## Finding the biaxial strain in the (010) plane that gives Si3GeO8 (P2/m) a chosen minimum direct gap

I tried to determine the biaxial strain in the (010) plane at which Si3GeO8 (P2/m) reaches a minimum direct gap of 3.976 eV, allowing a deviation of 0.030 eV. All runs were done with PBEsol in GPAW 26.7.0. My calculations are limited to the settings -2, -1, 0, +1 and +2 %.

At 0 %, where I began, the value came out as 3.650 eV. The value was below the target, but with only one run I did not know in which direction to change the setting. I therefore tried -2 % next and got 3.967 eV. That is close enough to the target of 3.976 eV, and the search ended after two runs.